Which of these 11 point defects in crystals that contain phosphorus has a change in volume per atom of 2.314 %, within 0.200 %? We calculate the change in volume per atom for one candidate at a time, using PBE in the unnamed code.

Each candidate's distance to the site's neighbours is known from earlier calculations, as shown in this table:

| candidate | crystal structure | defect | mean distance to neighbours (Å) |
|---|---|---|---|
| Ga2InP3 | Cm | Sn-doped, −3.6% biaxial strain in the (11-20) plane, cell of 24 atoms | 2.61 |
| Nb4PC2S | P-6m2 | N-doped, +2.4% biaxial strain in the (0001) plane, cell of 32 atoms | 2.25 |
| AlTlAsP | R3m | Cd-doped, cell of 32 atoms | 2.56 |
| Al4GaP5 | Imm2 | Ge-doped, cell of 30 atoms | 2.43 |
| Ta2AsP | Imm2 | Ge-doped, cell of 36 atoms | 2.61 |
| Mn2P | P-62m | 16.7% B | 2.29 |
| LiMgP | P-62m | 11.1% Te | 2.89 |
| In3AsP2 | P3m1 | Sb-doped, cell of 24 atoms | 2.79 |
| AlGa4P5 | Imm2 | 20% C | 2.06 |
| Li2AuP | P6_3/mmc | 25% Mg | 2.58 |
| GaP | wurtzite | Si-doped, cell of 36 atoms | 2.39 |

Earlier results for point defects in crystals that contain phosphorus show that those with a larger distance to the site's neighbours mostly have a larger change in volume per atom. We use this to guide our choice.

1. Our first candidate, N-doped Nb4PC2S, gives -0.139 %.
2. The value is below the target. We move to a larger distance to the site's neighbours and pick Ge-doped Al4GaP5, with 2.43 Å, which gives 0.359 %.
3. We are below the target, which points to a larger distance to the site's neighbours. The next candidate is Li2AuP with 25% Mg, with a distance to the site's neighbours of 2.58 Å, and it gives 1.448 %.
4. A straight line through the last two results puts the target at a distance to the site's neighbours of about 2.70 Å. Of the crystals left, Sb-doped In3AsP2 comes nearest, with 2.79 Å, and it gives 3.027 %.
5. The value is above the target. We move to a smaller distance to the site's neighbours and pick Sn-doped Ga2InP3, with 2.61 Å, which gives 2.241 %.

This is the one we were after, with the target of 2.314 % met, and the search ends after five runs.